### Strain normal to the plane of Ge2Sb2Te3Se2 (Cm) as a function of biaxial strain in the (001) plane

This section records a search for the biaxial strain in the (001) plane at which the strain normal to the plane of Ge2Sb2Te3Se2 (Cm) equals -1.16 % to within 0.10 %. All runs used PBEsol in GPAW. The answer has to come from runs at -2.4, -1.2, +1.2 and +2.4 %, as I cannot run at any other setting.

The first run, at -1.2 %, gives 0.63 %. The current value is too high. From physics, a crystal that is stretched in a plane usually gets thinner across it. The next setting is therefore +2.4 %, and there the value is -1.11 %. The result meets the target of -1.16 % within the tolerance, so the search ends after two runs.